### The strain along [0001] under uniaxial stress at which CoNiTe2 (P-3m1) reaches a given Fermi velocity

At what strain along [0001] under uniaxial stress does the Fermi velocity of CoNiTe2 (P-3m1) come to 3.30 ×10⁵ m/s, within 0.01 ×10⁵ m/s? This is answered by calculations with PBEsol, carried out in SIESTA. Calculations exist at -2, -1, 0, +1 and +2 %. Settings in between were not run.

The first setting tried is 0 %, and the result is 3.33 ×10⁵ m/s. Since the value is too high and the direction is not yet known, a second run is made at -1 %. The result is 3.38 ×10⁵ m/s. A straight line through the last two runs reaches the target at about +0.6 %. The nearest available setting is +1 %, which gives 3.28 ×10⁵ m/s. The search ends without a match. Of the available settings, 0 % and +1 % are neighbours, and their results fall on either side of 3.30 ×10⁵ m/s. Neither lies within the tolerance. The nearer one is +1 %, at 3.28 ×10⁵ m/s. Interpolating linearly between them gives about +0.6 % for the target.

Below, the runs described in this section are gathered in one table, kept in the order in which they were made.

```
strain (%)	mean Fermi velocity (×10⁵ m/s)
0	3.33
-1	3.38
1	3.28
```